The volume per atom of Si3SnO8 (C2/m) as we varied the pressure

The question was at which pressure the volume per atom of Si3SnO8 (C2/m) would reach 8.905 Å³, within 0.010 Å³, and we answered it with rigid-ion Morse calculations in LAMMPS. Only the settings 0, 3, 6 and 9 GPa are admissible for the calculations.

Our first try was at 0 GPa, which came out at 9.169 Å³.

At this point the value was too high. We knew that pressure lowers the volume per atom, so we moved to 3 GPa, which gave 9.075 Å³.

A straight line through the last two runs reached the target at about 8.4 GPa. The nearest setting available was 9 GPa, and it gave 8.901 Å³.

This was close enough to 8.905 Å³, so no further runs were needed.

For reference, this is every run we made, listed in the order we made them.

```
pressure (GPa)  volume per atom (Å³)
0                              9.169
3                              9.075
9                              8.901
```